**Search among crystals that contain germanium for a target elastic constant C11**

Target: an elastic constant C11 of 74.80 GPa (within 7.00 GPa) among 11 crystals that contain germanium. Candidates are calculated one at a time with SevenNet-l3i5 using SevenNet 0.13.0. Earlier calculations provide the volume per atom for all candidates, as shown here.

```json
[
  {"candidate": "Ge3N4", "structure": "P6_3/m", "volume per atom (Å³)": 12.7},
  {"candidate": "Zr3Hf3AlGe", "structure": "R-3", "volume per atom (Å³)": 20.2},
  {"candidate": "SrMgGe", "structure": "half-Heusler", "volume per atom (Å³)": 29.4},
  {"candidate": "Ge3Sn3N8", "structure": "P-6", "volume per atom (Å³)": 14.9},
  {"candidate": "YNbGe2O8", "structure": "I-4", "volume per atom (Å³)": 11.0},
  {"candidate": "Ti3Co3Si2Ge", "structure": "P-62m", "volume per atom (Å³)": 13.2},
  {"candidate": "ZnCu2GeSe4", "structure": "I-4", "volume per atom (Å³)": 22.5},
  {"candidate": "Mg2ZnGeO4", "structure": "P4mm", "volume per atom (Å³)": 12.3},
  {"candidate": "Co3IrSi3Ge", "structure": "R3", "volume per atom (Å³)": 12.0},
  {"candidate": "FeRhGe", "structure": "P-62m", "volume per atom (Å³)": 14.5},
  {"candidate": "TaNb3In2Ge4Sb2", "structure": "I4mm", "volume per atom (Å³)": 19.4}
]
```

Earlier results for crystals that contain germanium show that those with a larger volume per atom mostly have a lower elastic constant C11. This trend guides the choice of candidates, and it applies only to crystals that contain germanium. A first calculation for Mg2ZnGeO4 yields 202.53 GPa. The next candidate, ZnCu2GeSe4, has a larger volume per atom of 22.5 Å³ and gives 76.66 GPa. This crystal is the one that was looked for. No further candidates are checked.